## Searching crystals of three elements for a target band gap

This search asks which of 10 crystals of three elements reaches a band gap of 0.502 eV, within 0.100 eV. The band gap is computed for a single candidate at each step, with AM05 in ABINIT. All calculations start from structures relaxed earlier with PBEsol.

For every candidate, the mean atomic mass is already known and listed here.

```json
[
  {"candidate": "RbNbO3", "structure": "Amm2", "mean atomic mass (u)": 45.3},
  {"candidate": "SrTiN2", "structure": "P4/nmm", "mean atomic mass (u)": 40.9},
  {"candidate": "SiGeO4", "structure": "Cmmm", "mean atomic mass (u)": 27.5},
  {"candidate": "TaInS2", "structure": "P-6m2", "mean atomic mass (u)": 90.0},
  {"candidate": "YAlO3", "structure": "R-3c", "mean atomic mass (u)": 32.8},
  {"candidate": "Mg2SeS", "structure": "P4/mmm", "mean atomic mass (u)": 39.9},
  {"candidate": "InAlSb2", "structure": "R3m", "mean atomic mass (u)": 96.3},
  {"candidate": "AlIn3N4", "structure": "P3m1", "mean atomic mass (u)": 53.4},
  {"candidate": "NbVO5", "structure": "Cm", "mean atomic mass (u)": 32.0},
  {"candidate": "HfTiO4", "structure": "I4_1/amd", "mean atomic mass (u)": 48.4}
]
```

Among crystals of three elements, a higher mean atomic mass has mostly gone with a smaller band gap in earlier results, which helps us decide what to try.

1. The first candidate is YAlO3, with a band gap of 5.080 eV.
2. We need to come down, so we try a higher mean atomic mass: InAlSb2 at 96.3 u, which gives 0.435 eV.

InAlSb2 gives 0.435 eV, which meets the target of 0.502 eV. We needed two runs to get there.